Using VASP with PBEsol, we change the pressure for LaAlO3 (R-3c) until its lattice parameter c lies within 0.01 Å of 12.83 Å. Runs can be done only at 0, 3, 6 and 12 GPa.

The first run, at 0 GPa, gives 13.05 Å.
So far the result is too high, and pressure usually shortens the lattice parameters. The search therefore moves to 6 GPa and obtains 12.93 Å.
From a straight line through the last two points, the target lies at about 11.0 GPa. At 12 GPa, the nearest available setting, the run gives 12.83 Å.
The result is close enough to 12.83 Å, and the search ends here.

The following table gives every run described above, listed in the order of execution.

| pressure (GPa) | c (Å) |
|---|---|
| 0 | 13.05 |
| 6 | 12.93 |
| 12 | 12.83 |